Task: find which of 10 crystals that contain scandium has a Young's modulus of 131.9 GPa, within 8.0 GPa. Young's modulus is calculated one candidate at a time with PET-OMAD-S in UPET. Earlier calculations provide the following volumes per atom for the candidates.

| candidate | structure | volume per atom (Å³) |
|---|---|---|
| Sc4Bi3Sb | Pm-3m | 25.67 |
| ScAl2Ga3N6 | P3m1 | 11.53 |
| Sc3Al3Ga2P8 | Cmm2 | 22.20 |
| Sc3Ga2InN6 | C2/c | 10.85 |
| Sc3Al2N5 | Immm | 10.06 |
| ScRu | CsCl type | 15.84 |
| ScPt3 | Cu3Au type | 15.41 |
| Li3ScPd4 | Im-3m | 13.99 |
| YScB4N6 | Cm | 8.09 |
| YSc2InN4 | R-3m | 12.26 |

Among crystals that contain scandium, a larger volume per atom has mostly gone with a lower Young's modulus in earlier results. The search uses this to choose candidates.

1. The first candidate is Sc3Al2N5, with a Young's modulus of 368.4 GPa.
2. To bring the value down, Sc3Al3Ga2P8 (volume per atom 22.20 Å³, so larger) is tried: 34.7 GPa.
3. To raise the value, ScRu (volume per atom 15.84 Å³, so smaller) is tried: 131.3 GPa.

That meets the target within the tolerance. This crystal is the one sought, and the search ends here.